Pressure and the lattice parameter a of ZnPbS2 (P4mm)

Calculations with rev-vdW-DF2 in VASP show at which pressure the lattice parameter a of ZnPbS2 (P4mm) comes to 4.795 Å, within 0.004 Å. Only the settings 0, 1, 2, 3 and 4 GPa are available for runs.

First, a run at 0 GPa. It gives 4.851 Å. A value that is too high calls for a change of setting. Since pressure usually shortens the lattice parameters, the change went toward 1 GPa. This gave 4.830 Å. A linear estimate from the last two runs points to about 2.7 GPa. We run the closest setting, 3 GPa, and get 4.796 Å. The result lies within the tolerance. No further runs are needed.